To find the biaxial strain in the (001) plane at which CuO (P4_2/mmc) has a density of 5.78 g/cm³ within 0.01 g/cm³, runs at several settings are calculated with PBE in SIESTA. Calculations are available only at -0.8, 0, +0.8 and +1.6 %.

Starting at 0 %, the result is 5.84 g/cm³.

So far the value is too high. It is known that stretching a crystal usually lowers its density, and this points to +1.6 % as the next setting. The calculation there gives 5.73 g/cm³.

On a straight line through the last two runs, the target falls at roughly +0.87 %. The next run is therefore at +0.8 %, which gives 5.78 g/cm³.

The target is reached within the tolerance, and the search finishes here.

Each of the runs described so far appears in the table below, in the order in which it was carried out.

| strain (%) | density (g/cm³) |
|---|---|
| 0 | 5.84 |
| 1.6 | 5.73 |
| 0.8 | 5.78 |